The question here is at which strain along [110] under uniaxial stress the transverse strain of ZrMo2 (cubic Laves) reaches −0.250 %, within 0.060 %. We answer it with r2SCAN calculations in VASP 6.6.1. The settings we can run are -1.6, -0.8, +0.8 and +1.6 %, and those are the only ones available to us.

A first run at +1.6 % gives −0.550 %. The result is too low. It helps to recall that a crystal that is stretched in one direction usually shrinks across it. Following that, we try −0.8 %, which gives 0.284 %. From the last two runs, a linear estimate says about +0.74 %. We go to +0.8 %, as close as we can get, and the result is −0.278 %. Close enough, so no further runs are needed.